## The shear modulus of crystals of three elements: selecting a candidate with a desired value

Which of 9 crystals of three elements has a shear modulus of 9.69 GPa, to within 1.00 GPa? To answer this, the shear modulus is calculated with MACE-MPA-0 in MACE for one candidate at a time.

For each candidate, the volume per atom has been determined in earlier calculations. These values are collected below.

| candidate | structure | volume per atom (Å³) |
|---|---|---|
| Al3CuPt4 | P3m1 | 14.859 |
| GaInSe3 | P6_3/mmc | 25.591 |
| KBiO3 | R-3 | 18.080 |
| CoCu3Ag | Imm2 | 13.076 |
| Co2AuSn | P4/mmm | 14.717 |
| LiLa5Si4 | Amm2 | 27.866 |
| In2Ni3Au | I4mm | 16.431 |
| In2Ni3Au | P6/mmm | 17.217 |
| ScGaO3 | R-3c | 12.000 |

Among crystals of three elements, a larger volume per atom has in earlier results mostly gone together with a lower shear modulus. The search draws on this tendency.

The first calculation, for Al3CuPt4, gives a shear modulus of 48.84 GPa.

The result lies above the target. A candidate with a larger volume per atom is therefore selected, namely GaInSe3, at 25.591 Å³, and its calculation yields 10.19 GPa.

This crystal is therefore the one sought, and the search ends.